**Finding the strain along [110] under uniaxial stress at which Hf2SiSnO8 (I-4m2) reaches a target volume per atom**

The aim is to find the strain along [110] under uniaxial stress at which Hf2SiSnO8 (I-4m2) has a volume per atom of 12.204 Å³, within 0.008 Å³. Each run is a PBE calculation in the unnamed code. The choice of setting is restricted to -2.4, -1.2, 0, +1.2 and +2.4 %.

Run 1, at +2.4 %: 12.345 Å³.

The result so far is too high, and stretching a crystal usually gives it more volume. This points to 0 %. Result: 12.269 Å³.

From the last two runs, a linear estimate gives roughly −2.1 %. The closest setting that can be used is −2.4 %. It yields 12.189 Å³.

Since the results at −2.4 % and 0 % bracket the target, a run at −1.2 %, between them, comes next. It yields 12.229 Å³.

Between the neighbouring settings −2.4 % and −1.2 % the result passes through 12.204 Å³, yet neither is within tolerance. The nearer of the two is −2.4 %, giving 12.189 Å³. The linear estimate for the target is about −1.9 %.